The question here is which of 13 crystals of four elements has a minimum direct gap of 3.440 eV, within 0.200 eV, with the minimum direct gap calculated for one candidate at a time at the r2SCAN+rVV10 level in the unnamed plane-wave code. The table below lists the volume per atom of each candidate, taken from earlier calculations.

| candidate | volume per atom (Å³) |
|---|---|
| LiMoBiO6 (Imma) | 15.7 |
| Rb4Ni3Pd3S8 (C2) | 22.9 |
| CaZr2PbO6 (P4/mmm) | 14.0 |
| InGeSbS4 (R3m) | 22.8 |
| InGeBi3Te7 (P3m1) | 32.8 |
| TiZn2GeO6 (R3) | 9.8 |
| ZnGeSn2O4 (Pm) | 16.1 |
| SbAs3Te3Se3 (Pm) | 27.4 |
| Zn2AlInO5 (P6_3/mmc) | 11.3 |
| ZrTiSnSe6 (Cm) | 25.0 |
| Y2HfSiO7 (Cm) | 14.4 |
| ScPbPBr2 (P-6m2) | 36.5 |
| SrSc2HfO6 (Imm2) | 12.6 |

Among crystals of four elements, earlier results indicate that a larger volume per atom mostly goes together with a smaller minimum direct gap, which served as a guide in selecting the next candidate.

LiMoBiO6 is taken as the first candidate and yields 1.991 eV. Since the target is undershot, the next candidate is TiZn2GeO6, whose volume per atom is smaller at 9.8 Å³, and it returns 3.353 eV. This value matches the target of 3.440 eV within the tolerance, so this crystal is the one sought.